## Determination of the biaxial strain in its plane required for a target maximum zone-centre phonon frequency without LO shift in ZrAsBr (single layer)

The maximum zone-centre phonon frequency without LO shift of ZrAsBr (single layer) was calculated with VASP 6.6.1 at the PBEsol level for several values of the biaxial strain in its plane, until a value of 245 cm⁻¹ was reached within 1 cm⁻¹. The available settings are restricted to 0, +1, +2 and +4 %.

The first calculation, performed at 0 %, yielded 266 cm⁻¹. The first run sat at the edge of the available settings and exceeded the target. The search therefore moved inward to +1 %, where the result was 261 cm⁻¹. A linear estimate from the previous two runs suggests +4.2 %. Accordingly, +4 % was chosen as the nearest available setting, yielding 245 cm⁻¹. The search was completed after three runs, the setting +4 % giving 245 cm⁻¹, which satisfies the target.